Among 15 crystals that contain magnesium, one with a band gap of 2.88 eV, within 0.20 eV, is wanted. The calculations are done with mBJ in VASP, candidate by candidate. The structures used here come from an earlier relaxation with r2SCAN, not with the method of the present calculations. We already have the mean atomic mass for all candidates, as listed below.

\begin{tabular}{lrr}
\hline
candidate & structure & mean atomic mass (u) \\
\hline
Mg4ZnCdO6 & P-3m1 & 31 \\
MgHfCdGeO6 & R3 & 48 \\
Mg7ZnO8 & P2/m & 23 \\
MgZn2Te3 & Imm2 & 90 \\
MgZnGa4O8 & F-43m & 35 \\
Mg2Zn3Cd3O8 & Pm & 44 \\
Mg2GeSnAs2P2 & C2 & 56 \\
MgCdO2 & Pmmn & 42 \\
Mg2GeSnP4 & I-4 & 45 \\
MgSc4ZnS8 & F-43m & 38 \\
MgZn2GaInO6 & Pm & 40 \\
MgCdGePbO6 & R3 & 51 \\
MgZn4O5 & P3m1 & 37 \\
Mg2SiGeO6 & R3 & 25 \\
Mg3Sb2 & P-3m1 & 63 \\
\hline
\end{tabular}

Among crystals that contain magnesium, earlier results suggest that the band gap is mostly smaller when the mean atomic mass is higher. The search makes use of this trend. A first calculation for MgCdGePbO6 gives 1.63 eV. The value lies below the target. We therefore choose a crystal with a lower mean atomic mass, namely MgSc4ZnS8 (38 u), which gives 2.07 eV. That is too low. Moving to a lower mean atomic mass, we take Mg4ZnCdO6, whose mean atomic mass is 31 u. Its result is 3.70 eV. Drawing a straight line through the previous two points, the target should be near a mean atomic mass of 35 u. The nearest remaining candidate is MgZnGa4O8, at 35 u, which gives 4.89 eV. Here the rule of thumb fails: the result for MgZnGa4O8 lies further from the target. Other things besides the mean atomic mass matter, and we go on. Since the result is above the target, we look for a higher mean atomic mass. MgZn4O5, at 37 u, gives 2.76 eV. This result meets the tolerance, so this crystal is the one we wanted.